# Determination of the strain along [001] under uniaxial stress that yields a target volume per atom in AlAsO4 (I-4)

The target is a volume per atom of 16.45 Å³ for AlAsO4 (I-4), within 0.01 Å³. The corresponding strain along [001] under uniaxial stress is located by a sequence of PBEsol calculations in VASP. Runs can be performed at -3, -2, -1 and 0 % and at no other settings.

A first calculation at 0 % gives 16.54 Å³. The current value is too high. It is known that stretching a crystal usually gives it more volume. The search therefore moves to -1 %, which yields 16.50 Å³. A linear estimate from the last two runs gives about -2.3 %. Since -2 % is the nearest available setting, it is used next, yielding 16.45 Å³. Since this is within the tolerance, the search terminates here, having required three runs.